**Minimum direct gap of ZnSiAs2 (I-42d) as a function of biaxial strain in the (110) plane**

Target: a minimum direct gap of 1.584 eV (tolerance 0.030 eV) for ZnSiAs2 (I-42d), adjusted through the biaxial strain in the (110) plane. Method: HSEsol, VASP. All crystal structures were relaxed beforehand with HSE06. The computed settings are restricted to -3.6, -2.4, -1.2 and 0 %.

A first run was made at 0 %. It gives 1.728 eV. A value that is too high at the very end of the range leaves only the settings on one side to be tried, and the search accordingly moved to -1.2 %, where the result was 1.598 eV. This meets the target within the tolerance, so the search terminates.